Target: a band gap of 0.637 eV, within 0.080 eV. Candidates: 14 crystals of space group Cm. Method: PBE in GPAW 26.7.0, one calculation at a time. A relaxation with PBEsol preceded these calculations. For each candidate the mean atomic mass is available in advance:

| candidate | mean atomic mass (u) |
|---|---|
| Zn4Be2TeSe3S2 | 59.0 |
| Mn2BiSbSe4I2 | 101.0 |
| GaAlSb2 | 85.1 |
| In2SiGeO7 | 40.2 |
| Hf2SiC3 | 70.2 |
| Sc2Sb2Te3S3 | 81.2 |
| Al4SbAsP2 | 45.8 |
| Cd3TeSeS | 96.0 |
| Ta3AlCo6Ir2 | 109.0 |
| HfSeS | 96.5 |
| Ga4Sb2AsP | 78.5 |
| Al3Ga2As3P2 | 50.7 |
| Mg8TeSeS6 | 37.1 |
| Pb2TeSe | 155.2 |

Among crystals of space group Cm, earlier results link the two properties. When the mean atomic mass is higher, the band gap is mostly smaller. The choice follows this. For Pb2TeSe, the first candidate, the calculation gives 0.455 eV. The last result is too low. So a crystal with a lower mean atomic mass is next: Ta3AlCo6Ir2, with 109.0 u. It gives 0.000 eV. Ta3AlCo6Ir2 breaks the rule of thumb. Its result lies further from the target. Other factors besides the mean atomic mass matter. The search continues. Since the result is too low, the next candidate has a lower mean atomic mass. This is Sc2Sb2Te3S3, with 81.2 u. Its result: 1.028 eV. From the last two results, a straight line gives a mean atomic mass of about 91.8 u. The candidate Cd3TeSeS, at 96.0 u, is nearest. It gives 0.536 eV. The value falls short. The choice moves to a lower mean atomic mass: GaAlSb2, at 85.1 u. It gives 0.633 eV. This crystal matches the target 0.637 eV. The search stops after five runs.